### Search over pressure for a given linear thermal expansion coefficient at 300 K in KTaO3 (cubic perovskite)

PET-OMAD-S calculations in UPET 0.3.1 are used to find at which pressure the linear thermal expansion coefficient at 300 K of KTaO3 (cubic perovskite) equals 3.85 ×10⁻⁶/K, within 0.20 ×10⁻⁶/K. Calculations can be carried out only at the following settings: 0, 2, 4 and 6 GPa.

The search starts at 0 GPa, which gives 6.90 ×10⁻⁶/K. With the first run at the end of the available range and its result too high, all remaining candidates lie on one side. 4 GPa is tried next and gives 4.51 ×10⁻⁶/K. From a linear estimate through the last two runs, the target lies near 5.1 GPa. The run at 6 GPa, the closest available, gives 3.75 ×10⁻⁶/K. This meets the target of 3.85 ×10⁻⁶/K within the tolerance, and no further runs are needed after three runs.